### Search among crystals that contain boron for a chosen formation energy

LDA calculations in CP2K 2026.2 are used to find, among 13 crystals that contain boron, one with a formation energy of 0.4695 eV/atom. A result within 0.0500 eV/atom counts as a match. Candidates are calculated one by one.

Below is the volume per atom for every candidate. These values were calculated earlier.

```
candidate   structure  volume per atom (Å³)
InBSb2           P3m1                 24.83
In2BN3           P3m1                 12.06
GaB3As2N2        Pmm2                 13.21
ScB7N8           Pmm2                  9.32
AlGaBSb3           Cm                 23.40
BAs          P6_3/mmc                 17.56
GaB2AsN4           Pm                  8.63
B3SbN4           Pmm2                 12.96
B3SbAsP          P3m1                 13.98
B6AsN5          P-62m                 10.02
InBAs2            R3m                 20.00
Al2GaB3As6       P3m1                 17.57
Sc2AlB3N6        P3m1                 10.26
```

Within crystals that contain boron, the formation energy is mostly higher where the volume per atom is larger. Earlier results show this trend. It guides which candidate comes next.

The first candidate is B6AsN5. Its formation energy comes out at -0.9048 eV/atom. Below the target. The search turns to AlGaBSb3, whose volume per atom is 23.40 Å³, a larger value. Its result is 0.2808 eV/atom. The result is below the target. The next candidate should have a larger volume per atom. InBSb2, at 24.83 Å³, gives 0.4462 eV/atom. The crystal meets the target. No further candidates are needed.